## Finding the strain along [001] under uniaxial stress that gives TiAg (P4/nmm) the wanted transverse strain

This page tracks a search: what strain along [001] under uniaxial stress brings the transverse strain of TiAg (P4/nmm) to -0.42 %, to within 0.06 %? The calculations use LDA in SIESTA. We can run the calculations only at -1.5, -0.75, +0.75 and +1.5 %.

The first run, at +1.5 %, gives -0.58 %. So far the result is too low. We know that a crystal that is stretched in one direction usually shrinks across it, so the next run uses +0.75 % and gives -0.30 %. Our runs at +0.75 % and +1.5 % enclose -0.42 %, but both miss it by more than the tolerance, and no setting lies between them. We therefore report +0.75 % as the closest, with -0.30 %. A linear estimate places -0.42 % at about +1.07 %.